The task is to determine the biaxial strain in its plane that brings the ionisation energy of CrGeTe3 (single layer) to 5.354 eV within 0.020 eV. All runs use LDA in GPAW 26.7.0. Structures: relaxed in advance with PBE, not with the method used for these values. The set of permitted settings is 0, +1.2, +2.4 and +3.6 %. Runs outside this set are not possible.

A first calculation at +2.4 % returns 5.473 eV.

The value is too high, and the direction of change is not yet known. A second run at 0 % gives 5.200 eV.

From a straight line through the two latest results, the target falls at roughly +1.4 %. The closest available setting is +1.2 %. It yields 5.342 eV.

This satisfies the tolerance, so no further runs are needed. Total: three runs.

The following table records each run described above, in the order performed.

| strain (%) | ionisation energy (eV) |
|---|---|
| 2.4 | 5.473 |
| 0 | 5.200 |
| 1.2 | 5.342 |